Search over pressure for ScInAsI (P-6m2). Goal: lattice parameter a 3.893 Å ± 0.006 Å. Each run uses vdW-DF-C09 in SIESTA 5.4.2. Runs are available only at 0, 1, 2 and 3 GPa.

Starting at 0 GPa, the calculation gives 3.971 Å. Current result: too high. Because pressure usually shortens the lattice parameters, the search moves to 1 GPa. Result: 3.934 Å.

From a straight line through the two latest results, the target is expected near 2.1 GPa. At 2 GPa, the nearest setting available, the result is 3.892 Å. This is within tolerance. The search ends.